Among 12 films with (010) faces, we look for one whose minimum direct gap lies within 0.10 eV of 2.24 eV. The calculations use GPAW 26.7.0 at the PBE level, one candidate at a time. The candidates and their mean nearest-neighbour distance, as found in earlier calculations, are as follows.

| candidate | crystal structure | film | mean nearest-neighbour distance (Å) |
|---|---|---|---|
| AlGa5As6(010) | Cm | 12.2 Å | 2.480 |
| ZrHfO4(010) | – | 10 Å, O at the surface | 2.065 |
| BaF2(010) | Pnma | 6.2 Å | 2.556 |
| Ta2O5(010) | Pmmn | 6.6 Å | 1.939 |
| CuSbSe2(010) | Pnma | 6.1 Å | 2.435 |
| AlGa3S6(010) | Cm | 3.7 Å | 2.255 |
| Sn2Sb2Se5(010) | Cm | 8.9 Å | 2.744 |
| Mg2Cd3Te4Se(010) | Cm | 9.2 Å | 2.716 |
| GaCuAsCl(010) | Cc | 3.9 Å | 2.277 |
| Ge2BiSbTe5(010) | Cm | 6.2 Å | 2.794 |
| Sr2HfO4(010) | Pbam | 15.5 Å | 2.204 |
| BaSeS(010) | Cc | 9.9 Å | 2.561 |

Among films with (010) faces, a larger mean nearest-neighbour distance has mostly gone with a smaller minimum direct gap in earlier results. The search uses this to decide which candidate to try.

The calculation for CuSbSe2(010), the first candidate, yields a minimum direct gap of 0.88 eV. The result lies below the target. We therefore move to a smaller mean nearest-neighbour distance and try Sr2HfO4(010) (2.204 Å), which gives 2.89 eV. A linear estimate from the last two results suggests a mean nearest-neighbour distance of roughly 2.279 Å. The nearest remaining candidate is GaCuAsCl(010), at 2.277 Å, which yields 2.21 eV. The value is close enough to 2.24 eV, so this is the crystal required.